A survey of crystals that contain zinc for a chosen volume per atom

We search among 11 crystals that contain zinc for one whose volume per atom equals 13.988 Å³ to within 0.400 Å³. Each candidate is calculated in turn, using SevenNet-0 in SevenNet 0.13.0. Below, the candidates are listed together with their mean atomic mass, which is already known.

```
candidate   structure  mean atomic mass (u)
CaZn5Cd2O8       P3m1                 44.99
ZnAg2SnS4         I-4                 66.01
MgZn3O4          Amm2                 35.56
Zn3Se2S          P3m1                 64.36
ZnAg2PbS4       I-42m                 77.07
Mg2ZnNiF8         P-1                 27.06
Zn4TeSe2S        Pmm2                 72.39
Zn2CdO3          Imm2                 48.53
ZnHgSn2O6          R3                 59.94
MgZn2GeO4       P-42m                 36.46
ZnCdO2             Cm                 52.45
```

Earlier results for crystals that contain zinc show that those with a higher mean atomic mass mostly have a larger volume per atom as well. This trend guides the choice of which candidate to try next. For the first candidate, Zn4TeSe2S, the volume per atom is found to be 24.106 Å³. Since the value lies above the target, we turn to a crystal with a lower mean atomic mass, namely CaZn5Cd2O8 with 44.99 u, and obtain 14.169 Å³. This crystal is therefore the one the search was looking for.